For Na6ZnSn2 (C2/m), the biaxial strain in the (010) plane giving a mean nearest-neighbour distance of 3.061 Å (within 0.003 Å) is determined by a series of PET-OMat-S runs in UPET 0.3.1. Calculations are available for 0, +1.2, +2.4 and +3.6 % only.

A first run at 0 % gives 2.997 Å. So far the value is too low. +1.2 % is tried next, since stretching a crystal usually moves its atoms apart. It gives 3.020 Å. A linear estimate from the last two runs places the target at about +3.3 %, so the nearest available setting, +3.6 %, is used. It gives 3.061 Å. The target is thus met within the tolerance after three runs.